For MoSi2 (I4/mmm), the biaxial strain in the (001) plane is to be found at which the basal-plane Drude plasma energy equals 2.520 eV within 0.020 eV. Runs are made with PBEsol in GPAW. Only the settings -2.4, -1.2, 0, +1.2 and +2.4 % can be used for runs.

Starting at 0 %, the calculation yields 2.211 eV.

As the result is too low and a single run does not indicate the direction, a second calculation is performed at −2.4 %, yielding 2.512 eV.

The target of 2.520 eV is thus reached within the tolerance, and the search ends here.